Question: at which strain along [0001] under uniaxial stress does the band gap of Li3AlH6 (R-3) reach 4.58 eV, within 0.01 eV? Calculations with HSE06@PBE in GPAW answer it. These calculations use structures relaxed earlier with PBEsol. Runs are possible only at 0, +1, +2 and +3 %.

We start at 0 % and get 4.65 eV. The first run sits at an end of the available range, and its value is too high. This leaves settings on one side only. The next run uses +1 % and gives 4.58 eV. That is within the tolerance. The search ends after two runs.